PBEsol calculations in VASP 6.6.1 are used to find the biaxial strain in the (0001) plane at which Ta2C (CdI2 type) has a volume per atom of 13.57 Å³, to within 0.02 Å³. Calculations can be done at -1.5, -1, -0.5 and 0 % only.

Initial setting 0 % gives 13.63 Å³. The last result is too high, and stretching a crystal usually gives it more volume. The next run therefore uses -1 % and gives 13.44 Å³. On a straight line through the last two runs, the target falls at about -0.32 %. The run at -0.5 %, closest to that, gives 13.54 Å³. Neither -0.5 % nor 0 % gives a result within the tolerance, although the target of 13.57 Å³ lies between them and no setting lies between the two. The nearer result comes from -0.5 %: 13.54 Å³. Interpolating linearly gives roughly -0.33 % for the setting that would hit the target.